At which biaxial strain in the (100) plane does the density of TaW (Cmme) come to 18.100 g/cm³, within 0.020 g/cm³? This is answered with calculations using EAM in LAMMPS 22 Jul 2025. The choice is limited to -1, -0.5, 0, +0.5 and +1 %, because runs were possible only at these settings.

We start at 0 %, which gives 18.015 g/cm³. Up to this point the value was too low. It is known that stretching a crystal usually lowers its density, so the search moved to -1 % and obtained 18.187 g/cm³. From a straight line through the last two runs, the target should be reached near -0.49 %. The run at -0.5 %, the nearest available setting, gives 18.101 g/cm³. This meets the target within the tolerance, which ended the search.